I want the share of Cl replaced by F at which ZrCl2 (single layer) has a lattice parameter a of 3.047 Å, to within 0.008 Å. To find it, I run PET-MAD-S 1.6+D3(BJ) calculations in UPET. Only the following settings can be computed: 0, 33.3, 66.7, 83.3 and 100 %.

A first run at 0 % yields 3.412 Å. Starting from the extreme setting gave a value that is too high, so I move inward to 66.7 %. The result is 3.127 Å. The straight line through the last two runs crosses the target at about 85 %. I therefore calculate at 83.3 %, the nearest setting, which yields 3.063 Å. The direction was right, the step too small, so I try 100 % further on, which gives 3.044 Å. The result lies within the tolerance, and I end the search. Interpolating between the runs, I would expect exactly 3.047 Å at about 97.4 %.